Task: find the strain along [11-20] under uniaxial stress that brings the volume per atom of MoSeS (P-6m2) to 18.844 Å³ (tolerance 0.008 Å³). Method: MACE-MPA-0+D3(BJ), program: MACE 0.3.16. Only the following settings are available for calculation: -1.5, -1, -0.5 and 0 %.

At 0 %, the first run yields 18.956 Å³. The current result is too high. It is known that stretching a crystal usually gives it more volume. The search therefore moves to -1 %, which yields 18.849 Å³. The result lies within the tolerance, and the search stops here, after two runs.